At which biaxial strain in the (0001) plane does the volume per atom of Zn4TeSe2S (P3m1) reach 24.216 Å³, within 0.040 Å³? Stillinger-Weber calculations in LAMMPS 22 Jul 2025 answer this. Calculations are available only at the following settings: 0, +0.8, +1.6 and +2.4 %.

At 0 %, the first run yields 23.657 Å³. The result is too low, and because stretching a crystal usually gives it more volume, the next setting is +0.8 %. It yields 23.866 Å³. A straight line through the two latest runs gives about +2.14 %. Rounded to the nearest setting, +2.4 %, the run yields 24.294 Å³. The target lies between the results at +0.8 % and +2.4 %, so the next run is at +1.6 %. It gives 24.079 Å³. The search ends without a setting that meets the target. The settings +1.6 % and +2.4 % are adjacent, and their results enclose 24.216 Å³, yet both lie outside the tolerance. Of the two, +2.4 % comes closest with 24.294 Å³. Interpolating linearly gives about +2.11 %.